Question: which of 13 aluminium-doped crystals that contain sulfur has a substitution energy of -2.0 eV, within 0.1 eV? Method: PET-MAD-S 1.6 in UPET, one candidate per run. For each candidate, the change in volume per atom is known from earlier calculations. The values follow.

| candidate | crystal structure | defect | change in volume (%) |
|---|---|---|---|
| Pb5TeSeS3 | R3m | Al-doped, cell of 40 atoms | -1.2 |
| GaCuHg2S4 | I-4 | Al-doped, cell of 32 atoms | -1.6 |
| Cu2HgSnS4 | I-42m | Al-doped, cell of 32 atoms | -1.9 |
| CdPbTeS | R3m | Al-doped, cell of 28 atoms | 1.4 |
| CdS | wurtzite | Al-doped, cell of 36 atoms | -1.5 |
| SnPbSeS | R3m | Al-doped, cell of 28 atoms | -1.1 |
| Cd2Hg2SeS3 | R3m | Al-doped, cell of 32 atoms | -1.6 |
| Mg2Zn2SiGeS8 | C2/m | Al-doped, cell of 28 atoms | -0.2 |
| Li2GePbS4 | I-42m | Al-doped, cell of 32 atoms | 0.8 |
| SrLi2GeS4 | I-42m | Al-doped, +0.8% biaxial strain in the (001) plane, cell of 32 atoms | 0.1 |
| ZnHgSeS | Pmm2 | Al-doped, cell of 32 atoms | -1.4 |
| Cd3HgS4 | P-43m | Al-doped, cell of 32 atoms | -1.9 |
| CdHgS2 | R3m | Al-doped, cell of 28 atoms | -1.9 |

For aluminium-doped crystals that contain sulfur, the change in volume per atom and the substitution energy mostly rise together. Earlier results show this. The choice of the next candidate follows it.

First candidate: Al-doped CdPbTeS, with a substitution energy of -0.2 eV.

The result is above the target. The next candidate should have a smaller change in volume per atom. Al-doped ZnHgSeS, at -1.4 %, gives -1.8 eV.

Above the target. The search turns to Al-doped GaCuHg2S4, whose change in volume per atom is -1.6 %, a smaller value. Its result is -1.8 eV.

Too high. Al-doped Cu2HgSnS4 is chosen next for its smaller change in volume per atom of -1.9 %. The result is -2.0 eV.

The search ends with this crystal, after four runs. Its result is within the tolerance.